Setting the pressure so that Ge3PbTe4 (R3m) has the required extinction coefficient at 589 nm

Which pressure gives Ge3PbTe4 (R3m) an extinction coefficient at 589 nm of 4.163, within 0.080? Runs with r2SCAN (shifted to the QSGW gap) in VASP settle this. Calculations can only be run at the following settings: 0, 1, 2 and 3 GPa.

The first run, at 0 GPa, gives 2.527. Since the first run was already at an end of the range and came out too low, all remaining settings lie on one side. 2 GPa is next and gives 3.693. Linearly, the target would lie at about 2.8 GPa. The closest setting available is 3 GPa. It gives 4.185. This falls within the tolerance, which ends the search.